Candidates among crystals of four elements for a required band gap

For 10 crystals of four elements, the band gap is computed one by one with rVV10 using Quantum ESPRESSO, until a value of 2.8 eV within 0.1 eV is found. For each candidate, the mean atomic mass is available in advance, as shown below.

| candidate | structure | mean atomic mass (u) |
|---|---|---|
| AgCNO | P2_1/m | 37 |
| Ca2GeSnF8 | P4mm | 35 |
| AlGe2SbTe5 | P3m1 | 104 |
| CaCdC2O6 | R-3 | 27 |
| TlSbTeS | Pmm2 | 121 |
| Cd3CuSn2O6 | P4mm | 61 |
| GeSnTeSe | Pm | 99 |
| ScSn2SbTe5 | P3m1 | 116 |
| ZrHfTe2Se2 | P2/m | 114 |
| LaPbPI2 | P-6m2 | 126 |

In earlier results for crystals of four elements, the mean atomic mass and the band gap mostly change in opposite directions: a higher mean atomic mass is accompanied by a smaller band gap. The choice of candidates follows this trend.

The first crystal calculated is AlGe2SbTe5, with a band gap of 0.0 eV. The value falls short of the target. Next, Ca2GeSnF8 is chosen for its lower mean atomic mass (35 u), and 3.7 eV is obtained. A straight line through the last two results puts the target at a mean atomic mass of about 52 u. Of the candidates left, Cd3CuSn2O6 comes nearest, at 61 u. It gives 0.0 eV. By a straight line through the last two points, the target lies near a mean atomic mass of 41 u. AgCNO, with 37 u, comes closest and gives 2.8 eV. This is the crystal that was sought, and the search ends after four runs.